# Adjusting the biaxial strain in the (100) plane to set the density of Al2Ru (Fddd)

The question was at which biaxial strain in the (100) plane the density of Al2Ru (Fddd) would reach 6.490 g/cm³, within 0.009 g/cm³. Calculations with LDA in GPAW 26.7.0 were used to answer it. Only the settings -1, -0.5, 0, +0.5 and +1 % were open to calculation.

A first run was made at 0 %. It gave 6.389 g/cm³.

So far the result had been too low. It is known that stretching a crystal usually lowers its density. The search therefore moved to -1 %, and this gave 6.484 g/cm³. It fell within the tolerance, so the search stopped at this point.